Calculations with PBEsol in GPAW were run one candidate at a time to find which of 9 crystals of space group Cm that contain sulfur gives an effective electron mass of 0.24 mₑ within 0.01 mₑ. Before these calculations, all structures were relaxed with r2SCAN.

Previously calculated minimum direct gaps of the candidates are listed below.

\begin{tabular}{lr}
\hline
candidate & minimum direct gap (eV) \\
\hline
Cd4TeSeS2 & 0.357 \\
Mg5Zn3Se4S4 & 1.784 \\
Zn6Se5S & 1.239 \\
Zn3Cd5Se4S4 & 0.659 \\
MgPb4Se2S3 & 1.030 \\
MgCu2SiSe3S & 0.866 \\
CaMg2CdS4 & 2.433 \\
CaCu2SiSeS3 & 1.681 \\
ZnCu2SiSeS3 & 0.943 \\
\hline
\end{tabular}

Previous results for crystals of space group Cm that contain sulfur had shown that a larger minimum direct gap was mostly accompanied by a larger effective electron mass, and the next pick was based on this.

1. MgCu2SiSe3S was calculated first. Its effective electron mass came out at 0.13 mₑ.
2. The value was below the target. Mg5Zn3Se4S4 followed, with a larger minimum direct gap of 1.784 eV, and yielded 0.18 mₑ.
3. With the result too low, the search moved to a larger minimum direct gap: CaMg2CdS4 (2.433 eV), which gave 0.24 mₑ.

This crystal fulfilled the target, 0.24 mₑ, and the search ended after three runs.